The task is to find the biaxial strain in the (001) plane at which the strain normal to the plane of Mg2ZnCdO4 (Amm2) reaches -2.54 %, within 0.20 %. We answer this with PET-OMAD-S calculations in UPET. The available settings are -2.4, -1.2, +1.2 and +2.4 %. Nothing in between can be computed.

At -2.4 %, our first calculation gives 2.45 %.

We know that a crystal that is stretched in a plane usually gets thinner across it. With the current value too high, that points towards -1.2 %, and the run there gives 1.25 %.

The linear estimate from the last two runs is about +2.6 %. At +2.4 %, the nearest available setting, we get -2.52 %.

This value is close enough to the target, and we stop after three runs.

The following table gives each run mentioned so far, in the order in which it was made.

| strain (%) | normal strain (%) |
|---|---|
| -2.4 | 2.45 |
| -1.2 | 1.25 |
| 2.4 | -2.52 |